Calculations with PET-MAD-S 1.6 in UPET 0.3.1 are used to find the pressure at which the volume per atom of In3BP4 (P-43m) comes to 21.015 Å³, within 0.020 Å³. The available runs cover 0, 0.5, 1, 1.5 and 2 GPa and nothing in between.

The search opens at 0 GPa, where the result is 21.388 Å³. So far the result is too high, and pressure lowers the volume per atom. That points the search toward 0.5 GPa, where the value becomes 21.260 Å³. Treating the change between the last two runs as linear, we expect the target near 1.46 GPa. The run at 1.5 GPa, the nearest available, gives 21.015 Å³. With the target reached within the tolerance, no further runs are needed. In total the search took three runs.